For MoSi2 (I4/mmm), the aim is an entropy at 298 K of 18.6 J/(K·mol of atoms), within 0.1 J/(K·mol of atoms). The pressure is varied, and each setting is calculated with PET-OMAD-S in UPET 0.3.1. Calculations are available only at 0, 5, 10 and 15 GPa.

At 0 GPa, the first calculation gives 20.2 J/(K·mol of atoms). The opening run, at an outermost setting, returned a value above the target. All remaining candidates lie on one side of it. The search continues with 5 GPa, which gives 19.4 J/(K·mol of atoms).

A straight line through the last two runs reaches the target at about 10.0 GPa. The nearest available setting is 10 GPa, which gives 18.6 J/(K·mol of atoms). With this value the target is reached within the tolerance. The search is complete.

All runs discussed so far are collected in the following table, in the order of their execution.

```json
[
  {"pressure (GPa)": 0, "entropy at 298 K (J/(K·mol of atoms))": 20.2},
  {"pressure (GPa)": 5, "entropy at 298 K (J/(K·mol of atoms))": 19.4},
  {"pressure (GPa)": 10, "entropy at 298 K (J/(K·mol of atoms))": 18.6}
]
```